I sought the pressure at which the density of CdPbAs2 (P-4m2) reaches 6.61 g/cm³ within 0.05 g/cm³, using PBE calculations in SIESTA 5.4.2. Calculations can be carried out only at the following settings: 0, 2, 4 and 8 GPa.

I began at 0 GPa and obtained 6.26 g/cm³. The value obtained so far was too low. Since pressure raises the density, I chose 4 GPa as the next setting, which gave 6.75 g/cm³.

A straight line through the last two runs reaches the target at about 2.9 GPa. The nearest available setting is 2 GPa, which gave 6.51 g/cm³. For the adjacent settings 2 GPa and 4 GPa, the results enclose 6.61 g/cm³ but remain outside the tolerance. I found the closest agreement for 2 GPa, with 6.51 g/cm³. Linear interpolation between 2 GPa and 4 GPa suggests that the target corresponds to about 2.8 GPa.